The goal is a formation energy of −0.8078 eV/atom, within 0.0700 eV/atom. We test 13 crystals that contain titanium one by one, using PBEsol in the unnamed code. Earlier calculations provide the following values of volume per atom.

```
candidate   structure  volume per atom (Å³)
TiPtRuSi2       I-4m2                  14.9
Ti2AlW       P4_2/mmc                  15.6
Ti4In2NO        P-3m1                  14.0
TiNbO4           P2_1                  10.1
Ti2SeS          P-6m2                  15.3
ZrTiMoN3         I4mm                  10.4
HfTiSi2Ge2         C2                  15.6
ZrHfTi2VN5       Imm2                  10.2
Ti2InC       P6_3/mmc                  14.7
TiTaW2           P4mm                  16.2
TiZnTe4          P2/m                  27.1
ZrHfTiN3         P3m1                  10.9
Ti3GeN4O2          P1                  15.8
```

For crystals that contain titanium, volume per atom and formation energy mostly rise together in earlier results. A larger volume per atom therefore suggests a higher formation energy. A first calculation, for HfTiSi2Ge2, gives −0.5509 eV/atom. This is too high, so a crystal with a smaller volume per atom is next: Ti4In2NO, with 14.0 Å³. It gives −1.3206 eV/atom. By a straight line through the last two points, the target lies near a volume per atom of 15.1 Å³. We take TiPtRuSi2, with 14.9 Å³, and obtain −0.6706 eV/atom. Too high, so a crystal with a smaller volume per atom is tried: Ti2InC, at 14.7 Å³, which gives −0.7661 eV/atom. It meets the target within the tolerance. The search ends after four runs.